We look for a maximum zone-centre phonon frequency without LO shift of 482.34 cm⁻¹, within 7.00 cm⁻¹, among 10 crystals of space group R3m that contain sulfur, calculating one candidate at a time with PET-OMAD-S+D3(BJ) in UPET 0.3.1. This table lists the known mean atomic mass of each candidate.

| candidate | mean atomic mass (u) |
|---|---|
| Cd5Te2Se2S | 100.73 |
| ScBi2SbS6 | 77.70 |
| WS2 | 82.65 |
| Mg5TeS4 | 37.74 |
| Zn5Te2Se2S | 77.21 |
| InSb3S6 | 67.25 |
| Al2SeS | 41.25 |
| InAs3Se3S3 | 67.27 |
| BiSbTe2S | 123.60 |
| Hg5Te2Se2S | 144.82 |

In earlier results for crystals of space group R3m that contain sulfur, the maximum zone-centre phonon frequency without LO shift mostly falls as the mean atomic mass rises, so a higher mean atomic mass points to a lower maximum zone-centre phonon frequency without LO shift. This guides our choice.

The calculation for BiSbTe2S, the first candidate, gives 207.78 cm⁻¹. Too low. We pick a crystal with a lower mean atomic mass, Al2SeS (41.25 u), and get 481.03 cm⁻¹. So this is the crystal we wanted, found after two runs.